# Finding the volume per atom that gives Mg (diamond) the pressure we want

At what volume per atom does the pressure of Mg (diamond) reach -0.1 GPa, to within 0.1 GPa? In this example we answer that question with RPBE calculations in the unnamed code. Runs are possible at 37.253, 38.945, 40.637, 42.331 and 47.41 Å³, and at no other settings in between or beyond these.

The first run, at 47.41 Å³, gives -0.8 GPa.

At the moment the value is too low. It helps to recall that a smaller volume means a higher pressure. Following this, we choose 40.637 Å³, and the result is 0.4 GPa.

A straight line through the last two runs reaches the target at about 43.5 Å³. The nearest setting available is 42.331 Å³, which gives 0.0 GPa.

This lies within the tolerance, so the search is finished after three runs.

To sum up, the following table gathers the runs described so far, listed in the order in which they were done.

\begin{tabular}{lr}
\hline
volume per atom (Å³) & pressure (GPa) \\
\hline
47.41 & -0.8 \\
40.637 & 0.4 \\
42.331 & 0.0 \\
\hline
\end{tabular}